Among 13 crystals that contain indium, a crystal with a band gap of 1.71 eV, within 0.06 eV, was sought. The band gap was calculated for one candidate at a time with PBE in VASP.

The table below lists the mean nearest-neighbour distance of each candidate as known from earlier calculations.

```
candidate            mean nearest-neighbour distance (Å)
InTe2 (P-3m1)                                     3.0326
Sc2AlGaIn2N6 (Pmm2)                               2.1631
AlInSbN (Pmm2)                                    2.2080
AlGaIn2Te2S2 (C2)                                 2.6055
Li4InAg3S4 (P-43m)                                2.6209
GaIn3Ag3Au (Amm2)                                 2.9227
YGa2InO6 (P-3m1)                                  2.0175
ScInSe3 (R-3c)                                    2.6005
Cs2InBiBr5Cl (I4mm)                               3.1109
Al3InSb4 (Pm)                                     2.7128
InSb (WC type)                                    3.3955
ScAl2InN4 (R-3m)                                  2.1411
Ga3In4As7 (R3m)                                   2.5640
```

Within crystals that contain indium, earlier results link a larger mean nearest-neighbour distance to a smaller band gap in most cases. The candidates were chosen on this basis.

The first candidate is Cs2InBiBr5Cl, with a band gap of 0.95 eV. Since the value falls short of the target, Li4InAg3S4 was taken next because of its smaller mean nearest-neighbour distance of 2.6209 Å. The result is 1.03 eV. The value lies below the target. Sc2AlGaIn2N6, whose mean nearest-neighbour distance is smaller at 2.1631 Å, was calculated next and gives 1.43 eV. To raise the result, a candidate with a smaller mean nearest-neighbour distance was selected: YGa2InO6, with 2.0175 Å. It gives 1.73 eV. The result matches the target of 1.71 eV within the tolerance, so this is the crystal sought.